# Mean nearest-neighbour distance of Co2RhIr (R-3m) as a function of shear strain between [0001] and [1-100]

Target: a mean nearest-neighbour distance of 2.552 Å ± 0.001 Å for Co2RhIr (R-3m). Parameter varied: shear strain between [0001] and [1-100]. Method: SevenNet-0, SevenNet 0.13.0. The protocol allows calculations at 0, +0.75, +1.5 and +2.25 % and at no intermediate or further settings.

Starting at 0 %, the calculation yields 2.573 Å. The first run used an end setting of the range and its result was too high, so only settings on one side remain. The next is +1.5 %, which gives 2.553 Å. The result agrees with the target of 2.552 Å to within the tolerance, so the search is complete after two runs.